### Finding the biaxial strain in the (0001) plane at which BN (P6_3/mmc) reaches a target minimum direct gap

At which biaxial strain in the (0001) plane does the minimum direct gap of BN (P6_3/mmc) reach 4.266 eV, within 0.020 eV? We answer this with r2SCAN+rVV10 calculations in VASP. The choice is limited to -1.5, 0, +1.5 and +3 %. A run at a setting in between is not possible.

We start at 0 %. The result is 4.147 eV. The value is too low. We do not yet know the direction, so a second run is made at +1.5 %. The result is 4.024 eV.

A straight line through the last two runs reaches the target at about -1.5 %. The nearest available setting is -1.5 %. It gives 4.273 eV. That is within the tolerance, so the search stops here.